**Finding the shear strain between [110] and [001] at which CaO (rock salt) reaches a chosen lattice thermal conductivity at 300 K**

For CaO (rock salt), the question is what shear strain between [110] and [001] gives a lattice thermal conductivity at 300 K of 25.50 W/(m K), within 0.09 W/(m K). Runs at different settings were calculated in VASP 6.6.1 with PBEsol. No settings other than 0, +1.5, +3 and +4.5 % can be used in the calculations.

The first run, at +4.5 %, gives 25.00 W/(m K). Since the first result was too low and it came from the setting at the very end of the range, the search had to move in the only direction left. This led to +3 %, which gave 25.52 W/(m K). This is within the tolerance of the target, so the search ends here. Interpolation between the runs gives about +3.06 % as the setting for exactly 25.50 W/(m K).